The question is which thickness of a film with (001) faces brings the minimum direct gap of LiAlO2 (P4_12_12) to 3.880 eV, with a tolerance of 0.010 eV. It is answered with PBEsol calculations in Quantum ESPRESSO. No runs can be made at settings other than 4.7, 7.8, 11 and 14.1 Å.

A first run at 7.8 Å yields 3.798 eV. The result lies below the target. With only one run the trend is unknown, so 14.1 Å is tried next and gives 3.913 eV. Since the results at 7.8 Å and 14.1 Å bracket the target, 11 Å is chosen next and gives 3.878 eV. The value falls inside the tolerance, which ends the search.

The table lists the runs above in the sequence in which they were made.

```
thickness (Å)	minimum direct gap (eV)
7.8	3.798
14.1	3.913
11	3.878
```